**Finding a crystal with a given density of states near the Fermi level among crystals of space group Amm2 that contain molybdenum**

The task: among 11 crystals of space group Amm2 that contain molybdenum, find one with a density of states near the Fermi level of 0.8 states/eV per atom, give or take 0.1 states/eV per atom. Each candidate is calculated separately with PBE, using SIESTA 5.4.2. The table below gives the mean atomic mass of each candidate, which is known beforehand.

| candidate | mean atomic mass (u) |
|---|---|
| Ti2Co3Mo3 | 70 |
| Ta2Co3Mo3 | 103 |
| MoSiO5 | 29 |
| TaCo5IrMo | 95 |
| IrMoO5 | 53 |
| TaWMoP3 | 92 |
| Ti3Ga4Mo3 | 71 |
| W3Mo3B2P2 | 92 |
| Ti3Al4Mo3 | 54 |
| Ti3Mo3Si4 | 54 |
| Nb2Co3Mo3 | 81 |

Among crystals of space group Amm2 that contain molybdenum, a higher mean atomic mass has mostly gone with a higher density of states near the Fermi level in earlier results, which tells us where to look.

As a first try we take W3Mo3B2P2. The calculated density of states near the Fermi level is 0.6 states/eV per atom.

Being below the target, the result points to a higher mean atomic mass. For Ta2Co3Mo3 (mean atomic mass 103 u), the calculation gave 1.3 states/eV per atom.

From the last two results, a straight line points to a mean atomic mass of about 95 u. Among those left, TaCo5IrMo is closest with 95 u. The calculation gives 0.8 states/eV per atom.

The calculation for TaCo5IrMo gives 0.8 states/eV per atom, which meets the target of 0.8 states/eV per atom. In all, the search needed three runs.